At which pressure does the maximum zone-centre phonon frequency without LO shift of SrTiO3 (cubic perovskite) reach 556.29 cm⁻¹, within 2.00 cm⁻¹? Calculations with PBEsol in VASP answer this. Calculations are available only at 0, 2, 4 and 6 GPa.

Starting at 0 GPa, the value is 533.33 cm⁻¹. Too low at the end of the range: the first run leaves only one side to search. Running 2 GPa next gives 545.29 cm⁻¹. By a straight line through the last two points the target lies at about 3.8 GPa. The run at 4 GPa, nearest to it, gives 557.39 cm⁻¹. That lies close enough to the target of 556.29 cm⁻¹, and the search stops here.